### Selecting among crystals of three elements by maximum zone-centre phonon frequency without LO shift

We look for a crystal with a maximum zone-centre phonon frequency without LO shift of 365.11 cm⁻¹, within 20.00 cm⁻¹, among 9 crystals of three elements. Candidates are calculated one at a time with PBE+D4, using the unnamed code. From earlier calculations, the volume per atom is already known for each candidate. The values are as follows.

```
candidate        volume per atom (Å³)
Ga2TeSe (R3m)                  26.817
KLiSe (P4/nmm)                 24.088
Hg2TeSe (R3m)                  32.185
Cd2TeSe (R3m)                  31.490
Al2TeSe (R3m)                  27.367
MgZn2O3 (P-3m1)                 9.743
GaInN2 (R-3m)                  11.032
Zn2TeSe (R3m)                  25.399
In2TeSe (R3m)                  32.106
```

Earlier results for crystals of three elements show that those with a larger volume per atom mostly have a lower maximum zone-centre phonon frequency without LO shift. This guides the choice of candidates.

The first candidate is In2TeSe, and its maximum zone-centre phonon frequency without LO shift comes out at 206.69 cm⁻¹. This is too low, so the next candidate has a smaller volume per atom: KLiSe, whose volume per atom is 24.088 Å³. It gives 369.55 cm⁻¹. This is the crystal the search was looking for.